I wanted to know at which strain along [0001] under uniaxial stress the volume per atom of TaAgO3 (R-3c) reaches 12.159 Å³, within 0.005 Å³. I answered this with calculations using revTPSS in VASP. The answer has to come from runs at -1.5, -0.75, 0, +0.75 and +1.5 %, as I cannot run at any other setting.

I started at 0 %, which gives 12.186 Å³.

The current value is too high. From physics, stretching a crystal usually gives it more volume. The next setting is therefore -1.5 %, and there the value is 12.137 Å³.

Taking the last two runs and joining them by a straight line gives about -0.83 % for the target. Running -0.75 %, the closest available, gives 12.162 Å³.

The result meets the target of 12.159 Å³ within the tolerance, so the search ends after three runs.